## Matching a required mean nearest-neighbour distance of Y2Sc3N5 (C2/m) through the thickness of a film with (100) faces

The aim of this part was to find the thickness of a film with (100) faces at which the mean nearest-neighbour distance of Y2Sc3N5 (C2/m) reached 2.071 Å, within 0.006 Å. To answer this, calculations were run with PBE in VASP 6.6.1. Because runs were possible at 4.8, 9.5, 14.3 and 19.1 Å only, the search was restricted to this set of settings.

The first setting tried was 19.1 Å, and the result was 2.185 Å. With the first result too high at the outermost setting, only one direction was left to search. I then ran 9.5 Å, and it gave 2.105 Å. The direction was right but the step was too small. A run further on, at 4.8 Å, gave 2.072 Å. The result was within the tolerance, and the search ended here after three runs.

For reference, the runs from this section were collected in the following table in the order they were made.

| thickness (Å) | mean nearest-neighbour distance (Å) |
|---|---|
| 19.1 | 2.185 |
| 9.5 | 2.105 |
| 4.8 | 2.072 |